Calculations with PBEsol in VASP are used to answer one question: at which biaxial strain in the (001) plane does NbCu3S4 (P-43m) reach a refractive index of 2.548, within 0.005? The available settings are limited to -1.2, 0, +1.2 and +2.4 %. Other settings cannot be computed.

The first run, at 0 %, gives 2.591. Too high. Since one run gives no direction, the next run is at -1.2 %, and it yields 2.622. Drawing a straight line through the last two results, we expect the target near +1.7 %. We run at +1.2 %, the closest setting available, and obtain 2.564. Following the straight line through the last two runs leads to about +1.9 %. So the next run is at +2.4 %, which yields 2.539. We have now tried +1.2 % and +2.4 %, which sit next to each other among the settings. Their results lie on either side of 2.548, but neither is close enough. The best we can report is +2.4 %, with 2.539. A straight line between the two points meets the target at roughly +2.0 %.